Search over the pressure for a target mean nearest-neighbour distance of Ni3PtSi4 (Pm)

I wanted to know at which pressure the mean nearest-neighbour distance of Ni3PtSi4 (Pm) would come to 2.261 Å, within 0.001 Å. This was worked out with LDA calculations in SIESTA 5.4.2. Runs were possible only at the settings 0, 2.5, 5 and 7.5 GPa, so the calculations were limited to these values.

The first run, at 2.5 GPa, gave 2.275 Å.

At this point the value was too high. From physics, pressure usually brings the atoms closer together. Following this, 7.5 GPa was run next and gave 2.261 Å.

As this was close enough to 2.261 Å, the search was finished.